The goal is a crystal with a minimum direct gap of 1.2 eV, within 0.2 eV, from among 13 crystals of space group C2. Each candidate is computed separately using PBEsol in GPAW. The structures used here are those obtained by relaxation with r2SCAN.

For all candidates, the mean atomic mass is known in advance. The values are as follows.

```
candidate	mean atomic mass (u)
LaScSi2O7	32
SiGe3O8	31
Al2Ga3Sb5	87
Al2B3Sb5	70
Ga6Sb2AsP3	69
Mg2SiSnN4	31
Ge2Se3S	69
TiSi2O6	22
In2Au2SeS3	100
Li2In2SeS3	52
AlGa2P3	43
In2Ag2SeS3	78
LuYTa2O8	63
```

Previous results for crystals of space group C2 relate the two properties. Those with a higher mean atomic mass mostly have a smaller minimum direct gap, and this directs the choice.

For the first candidate, Al2Ga3Sb5, the calculated minimum direct gap is 0.5 eV. The result falls short of the target. The next candidate should have a lower mean atomic mass, and In2Ag2SeS3, at 78 u, is chosen. It yields 0.2 eV. The value for In2Ag2SeS3 went against the rule of thumb, away from the target. This shows that the mean atomic mass does not account for everything. The search carries on. To raise the value, a candidate with a lower mean atomic mass is taken: LuYTa2O8, at 63 u. The result is 4.2 eV. The last two results, taken on a straight line, point to a mean atomic mass near 74 u. The next candidate is therefore Al2B3Sb5, at 70 u, which gives 1.3 eV. This is the crystal sought. The search ends after four runs.